At which biaxial strain in the (001) plane does the volume per atom of Al4CuRu (P4/nmm) reach 16.800 Å³, within 0.030 Å³? PW91 calculations in VASP 6.6.1 answer this. The available settings are -2, -1, 0, +1 and +2 %, and no others.

At 0 %, the first result is 16.624 Å³. The value so far is too low. Since stretching a crystal usually gives it more volume, the next setting is +1 %, which gives 16.794 Å³. The result is close enough to 16.800 Å³, and the search ends here.